A crystal with a chosen density of states near the Fermi level among crystals that contain zirconium

The task is to find, among 9 crystals that contain zirconium, a crystal whose density of states near the Fermi level is 0.432 states/eV per atom within 0.010 states/eV per atom. Calculations with LDA in CP2K 2026.2 treat one candidate after another. The structures used here had first been relaxed with r2SCAN.

For every candidate, the mean atomic mass is known in advance:

```
candidate  structure  mean atomic mass (u)
ZrAg          P4/nmm                   100
ZrS        NiAs type                    62
Zr2TiMoN4      I-4m2                    48
Zr2Fe         I4/mcm                    79
ZrTiC2          R-3m                    41
ZrMoCN           R3m                    53
ZrNi            Cmcm                    75
ZrMo3C2N2      P-3m1                    54
Zr2Cu         I4/mmm                    82
```

The choice of candidate follows a pattern seen earlier for crystals that contain zirconium. Where the mean atomic mass is higher, the density of states near the Fermi level is mostly higher as well.

First comes ZrNi, whose density of states near the Fermi level is 0.683 states/eV per atom. The result is above the target. We turn to ZrMo3C2N2, whose mean atomic mass is lower at 54 u, and obtain 0.387 states/eV per atom. To raise the result, we choose ZrS, whose mean atomic mass of 62 u is higher. The calculation gives 0.419 states/eV per atom. No crystal meeting the condition was found in three runs. Taken together with the guiding rule, the results narrow the wanted mean atomic mass to the interval between 62 u and 75 u. The untried candidates all lie outside it, so the search ends. The closest value obtained was 0.419 states/eV per atom, for ZrS.